The minimum direct gap of BaSrF4 (P4/mmm) should come to 6.480 eV (tolerance 0.007 eV). The biaxial strain in the (100) plane is varied, and each setting is calculated with PBE in Quantum ESPRESSO 7.5. The available settings are -1, 0, +1 and +2 %, and no others can be run.

Run 1, at 0 %, yields 6.612 eV.

The value is above the target. To learn the direction, +2 % is tried next and gives 6.480 eV.

Target reached, and the search ends after two runs.